# Tuning the mean nearest-neighbour distance of AlN (zinc blende) through the thickness of a film with (110) faces

At which thickness of a film with (110) faces does the mean nearest-neighbour distance of AlN (zinc blende) come to 1.8539 Å, within 0.0020 Å? This is answered with calculations using PBE in Quantum ESPRESSO. The choice is limited to 6.2, 7.8, 9.3 and 10.9 Å, because runs were possible only at these settings.

A first run at 9.3 Å results in 1.8574 Å.

This lies above the target. To find out which way to go, a second run is made at 6.2 Å, and it gives 1.8340 Å.

The runs at 6.2 Å and 9.3 Å enclose the target, so we continue at 7.8 Å in between. This gives 1.8531 Å.

This meets the target within the tolerance, which ended the search.